At which share of S replaced by Se does the formation energy of Cu2HgSiS4 (I-42m) come to -0.53 eV/atom, within 0.01 eV/atom? Calculations with HSE06 in the unnamed plane-wave code are used to answer this. Runs are possible at 0, 25, 50, 75 and 100 % only, so the answer has to be one of these settings.

With the setting at 100 %, the first result is -0.42 eV/atom. A value above the target came from the very first run, which used an extreme setting. Only the settings on the opposite side are left, and 75 % is tried next, giving -0.45 eV/atom. A straight line through the last two runs reaches the target at about 8 %. The nearest available setting is 0 %, which gives -0.53 eV/atom. This is within the tolerance, and the search ends after three runs.